### Setting pressure to reach a chosen lattice parameter c in LuNbO4 (P-4m2)

For LuNbO4 (P-4m2), the question is which pressure yields a lattice parameter c of 5.1033 Å, within 0.0090 Å. The answer is sought through MACE-MPA-0 calculations performed with MACE 0.3.16. Results can be obtained at 0, 4, 8, 12 and 16 GPa. Intermediate or additional settings are not available.

At 8 GPa, the initial calculation yields 5.1834 Å. At this stage the result is too high. It is known that pressure usually shortens the lattice parameters. The search therefore moves to 16 GPa, where the value is 5.1027 Å. This lies within the tolerance, and the search ends here. By interpolation, a value of precisely 5.1033 Å corresponds to roughly 15.94 GPa.